Aim: find which of 13 crystals of three elements has a minimum direct gap of 2.7 eV, within 0.3 eV. The minimum direct gap is calculated with DD-r2SCANH in VASP 6.6.1, one candidate at a time. Before these calculations, the structures had been relaxed with PBEsol. For every candidate, the mean atomic mass is known in advance. It is listed below.

```
candidate	structure	mean atomic mass (u)
SrTiO3	Amm2	36.7
Li3PO4	I-42m	14.5
KHS	Pmc2_1	24.1
KTaO3	cubic perovskite	53.6
Ga3SbP2	Imm2	65.5
CaTiO3	Amm2	27.2
MgZnS2	P-4m2	38.5
AgHS	Pmc2_1	47.0
SrMg2O3	Immm	30.7
NaTaO2	P6_3/mmc	59.0
Al2BAs3	Imm2	48.3
BaMg2O3	Immm	39.0
ScNbF8	Amm2	29.0
```

Guide for the search: in earlier results for crystals of three elements, the minimum direct gap is mostly smaller where the mean atomic mass is higher.

Al2BAs3 is calculated first. The minimum direct gap is 1.8 eV. Below the target. Next candidate: BaMg2O3, with a lower mean atomic mass of 39.0 u. Result: 6.1 eV. A linear estimate places the target near a mean atomic mass of 46.4 u. The next candidate is AgHS (47.0 u), the closest of those remaining, with a result of 2.6 eV. It meets the target of 2.7 eV within the tolerance. The search stops after three runs.